For Ti2NbVO8 (Immm), the biaxial strain in the (010) plane is sought at which the density equals 4.669 g/cm³ to within 0.009 g/cm³. The runs are done with PET-OMat-S in UPET 0.3.1. The available settings are limited to -2.4, -1.6, -0.8 and 0 %.

The search starts at 0 %, which gives 4.554 g/cm³.

It is known that stretching a crystal usually lowers its density. The value so far being too low, −0.8 % was chosen next and gave 4.613 g/cm³.

By a straight line through the two latest values, the target lies at about −1.56 %. At −1.6 %, the nearest setting, the result is 4.675 g/cm³.

The value is close enough to the target, so no further run is needed. The search took three runs.